Find which of 10 crystals that contain barium has a formation energy within 0.0800 eV/atom of −1.6007 eV/atom. Each candidate is calculated in turn, using PBEsol in VASP 6.6.1. Known values of mean atomic mass for the candidates:

| candidate | structure | mean atomic mass (u) |
|---|---|---|
| Ba2VInO6 | P4/mmm | 53.6 |
| BaSrHfTiO6 | Pmmm | 54.7 |
| BaNaHfBiO6 | F-43m | 64.4 |
| BaSrPCl | P4/mmm | 72.8 |
| Ba2Ag2SeC | P-6m2 | 96.9 |
| Ba3LaSi8 | Cmmm | 64.6 |
| BaW6O18 | P6mm | 61.1 |
| Ba2In2O5 | Ima2 | 64.9 |
| Ba2MnZnO4 | P4/mmm | 57.4 |
| Ba2Mg4Sb3As | Cm | 81.2 |

We are guided by earlier results for crystals that contain barium: where the mean atomic mass is higher, the formation energy is mostly higher as well.

Starting with Ba2Ag2SeC, the calculated formation energy is −0.0679 eV/atom. Above target, so the next candidate has a lower mean atomic mass. This is BaSrPCl, at 72.8 u, giving −1.6118 eV/atom. That matches the target within the tolerance, and the search is complete after two runs.